The question addressed here is at which pressure the lattice parameter b of LaScO3 (C2/m) reaches 3.68 Å, within 0.01 Å, and calculations with the chgnet package at the CHGNet 0.3.0 level are used to answer it. Only the settings 0, 3, 6, 9 and 12 GPa are accessible to the calculations, which restricts the comparison to these points.

The opening run is made at 0 GPa and returns 3.78 Å. The result so far was too high, and since pressure usually shortens the lattice parameters, the next run used 6 GPa, which gave 3.71 Å. A linear estimate based on the two latest runs gives roughly 8.6 GPa, and the calculation at the closest available setting, 9 GPa, returns 3.70 Å. On a linear estimate the target lies at about 15.0 GPa, and at 12 GPa, the nearest setting available, one obtains 3.68 Å. This lies within the tolerance, and the search ended there.